Among 11 films that contain aluminium, we look for one with a band gap of 0.80 eV, to within 0.10 eV. Candidates are calculated one after another with PBE in Quantum ESPRESSO. The following table lists the mean nearest-neighbour distance of each candidate, known from earlier calculations.

| candidate | crystal structure | film | mean nearest-neighbour distance (Å) |
|---|---|---|---|
| YAl2N3(10-10) | P-3m1 | 13.4 Å | 1.9517 |
| Al5SbAs3P(010) | Imm2 | 4.1 Å | 2.4134 |
| TiAlMo2(001) | – | 10 Å, Al at the surface | 2.6573 |
| AlAg(10-10) | P-3m1 | 10.3 Å | 2.7266 |
| Al4N3F3(100) | C2 | 4.1 Å | 1.8740 |
| LaAlO3(100) | I4/mcm | 10.8 Å | 1.9893 |
| AlRu(110) | CsCl type | 4.2 Å | 2.5778 |
| ScAlO3(001) | C2/m | 17.3 Å | 1.8313 |
| AlAs(110) | zinc blende | 10.1 Å | 2.4636 |
| AlInBi2(11-20) | R-3m | 4.3 Å | 2.8308 |
| Y2AlGe2Sn(100) | C2/m | 10.4 Å | 2.8610 |

In earlier results for films that contain aluminium, the mean nearest-neighbour distance and the band gap mostly move in opposite directions: a larger mean nearest-neighbour distance, a smaller band gap. This trend guides the search among the candidates. For Y2AlGe2Sn(100), the first candidate, the calculated band gap is 0.00 eV. To raise the result, TiAlMo2(001) is taken next, with a smaller mean nearest-neighbour distance of 2.6573 Å. It gives 0.00 eV. The value is below the target. The next candidate, Al5SbAs3P(010), has a smaller mean nearest-neighbour distance of 2.4134 Å and yields 1.37 eV. The linear estimate from the last two results is a mean nearest-neighbour distance of about 2.5149 Å. The closest remaining candidate is AlAs(110), at 2.4636 Å, which gives 0.81 eV. The result is within the tolerance, so this is the crystal that was looked for.